### Finding a crystal among crystals of three elements that has the wanted density

Which of these 11 crystals of three elements has a density of 8.75 g/cm³, within 0.20 g/cm³? The density is calculated with RPBE in SIESTA 5.4.2, one candidate at a time. The table below gives the known mean atomic mass of each candidate.

| candidate | structure | mean atomic mass (u) |
|---|---|---|
| HfTiC2 | P4/mmm | 62.6 |
| TiNiSi | P-62m | 44.9 |
| CoNiO2 | R-3m | 37.4 |
| Zr3HfN4 | P-3m1 | 63.5 |
| Ni3PtSn4 | R3m | 105.7 |
| Ga4SbP3 | Amm2 | 61.7 |
| AlInP2 | R3m | 50.9 |
| Hf2Ti3O10 | R-3m | 44.0 |
| TiMoN2 | P-3m1 | 43.0 |
| NbIrRu2 | Heusler | 121.8 |
| TiNbCu2 | Pmm2 | 67.0 |

Since earlier results for crystals of three elements show a higher mean atomic mass mostly going with a higher density, the search follows that pattern when choosing candidates.

We start with TiNiSi, which gives 5.48 g/cm³. Since that is too low, we pick Zr3HfN4, whose mean atomic mass is higher at 63.5 u. Its result is 8.59 g/cm³. This is the crystal the search was after, found after two runs.